Selecting a crystal by elastic constant C44 from crystals of space group P4/mmm

An elastic constant C44 of 92.9 GPa, within 3.0 GPa, is the target for a search among 11 crystals of space group P4/mmm. The calculations use PET-OMat-S in UPET, one candidate after another.

Earlier calculations give the volume per atom of each candidate:

| candidate | volume per atom (Å³) |
|---|---|
| FeNi6Sb | 12.0 |
| CuRu2 | 15.5 |
| NaLaPI | 30.4 |
| Al6CoPtRh4 | 13.4 |
| AuPd2Sn | 17.3 |
| Ta2PtW | 17.0 |
| Co2NiRh | 11.8 |
| TaWC2 | 10.9 |
| MnCo3 | 11.4 |
| Ca2TiRuO6 | 11.8 |
| CoNi | 10.8 |

Earlier results for crystals of space group P4/mmm show that those with a larger volume per atom mostly have a lower elastic constant C44. This guides the choice among the candidates.

The search starts with AuPd2Sn, which gives 46.7 GPa. The result is too low. A crystal with a smaller volume per atom follows, CoNi at 10.8 Å³, and gives 133.4 GPa. By a linear estimate, the target lies at a volume per atom of about 13.8 Å³. The next candidate is Al6CoPtRh4, nearest at 13.4 Å³, with a result of 102.8 GPa. A linear estimate from the last two results points to a volume per atom of about 14.2 Å³. The closest remaining candidate is CuRu2, at 15.5 Å³, which gives 103.6 GPa. For CuRu2, the result moved the wrong way. The volume per atom is therefore not the only guide. Since the value lies above the target, Ta2PtW is chosen next for its larger volume per atom of 17.0 Å³. It yields 93.0 GPa. The result lies within the tolerance, so this crystal is the one sought. The search took five runs.